Question: at which strain along [11-20] under uniaxial stress does the minimum direct gap of SiSn3O8 (R-3) reach 0.64 eV, within 0.01 eV? Calculations with vdW-DF-cx in SIESTA 5.4.2 are used to answer it. The settings at which a run can be performed are 0, +1, +2 and +3 %, and no intermediate values are available.

Starting point: 0 %, with a result of 0.82 eV. The first run used the outermost setting and gave a value that is too high. Only settings on one side remain, so the next run uses +1 %. It gives 0.76 eV.

A straight line through the last two runs reaches the target at about +3.0 %. The nearest available setting is +3 %, which gives 0.64 eV. That lies within the tolerance, so no further run is needed. Total: three runs.

The table below lists all runs described above in the order in which they were carried out.

\begin{tabular}{lr}
\hline
strain (\%) & minimum direct gap (eV) \\
\hline
0 & 0.82 \\
1 & 0.76 \\
3 & 0.64 \\
\hline
\end{tabular}